We are looking for a crystal with a volume per atom of 13.04 Å³, give or take 0.20 Å³, among 11 crystals of space group Pnma. Each candidate is calculated in turn with PBEsol, using the unnamed code. The mean atomic mass is available for all the candidates, as follows.

```
candidate  mean atomic mass (u)
MgH2                        8.8
LaTiO3                     47.0
LaRhO3                     58.0
Ba2SiO4                    52.4
PbF2                       81.7
HfPtSi                    133.9
Cr2GeO4F2                  31.0
TiPtSi                     90.3
NiGe                       65.7
ZrPtSi                    104.8
RbTlTe                    139.1
```

Among crystals of space group Pnma, a higher mean atomic mass has mostly gone with a larger volume per atom in earlier results. The search uses this as a guide. The calculation for TiPtSi, the first candidate, gives 14.54 Å³. That is too high, so a crystal with a lower mean atomic mass is next: PbF2, whose mean atomic mass is 81.7 u. It gives 15.82 Å³. PbF2 does not follow the rule of thumb: its result is further from the target. Mean atomic mass alone is not enough to guide the choice, and we go on. Since that is too high, NiGe is run next for its lower mean atomic mass (65.7 u). It gives 13.11 Å³. This is the crystal we were looking for, so the search stops here.